At which pressure does NaZnHCl2 (Pmmm) have a lattice parameter b of 3.269 Å, within 0.020 Å? To find out, we run PBE calculations in GPAW at several settings. Here the available settings are 0, 5, 10, 15 and 20 GPa, and results exist for no others.

Starting at 10 GPa, the result is 3.351 Å. We know that pressure usually shortens the lattice parameters. With the value so far too high, this tells us to continue with 20 GPa, and that run yields 3.215 Å. The linear estimate from the last two runs is about 16.0 GPa, so the next run is at the nearest available setting, 15 GPa. It gives 3.276 Å. With this result inside the tolerance, the search is finished.